Using PBEsol in the unnamed plane-wave code, I searched for the share of Al replaced by Sc at which AlN (P4_2/mnm) has a band gap of 2.0 eV, with a tolerance of 0.1 eV. It should be said that runs could only be carried out at 0, 25, 50, 75 and 100 %, and no intermediate settings were considered.

At 25 %, the first calculation gives 3.0 eV. This is too high, and one run does not show which way to go, so a second run was made at 75 %. It gives 2.3 eV.

A linear estimate from the last two runs puts the target at roughly 96 %, so the next run was at 100 %, the closest setting available. It gives 2.0 eV. This lies close enough to the target of 2.0 eV, and the search was therefore stopped after three runs.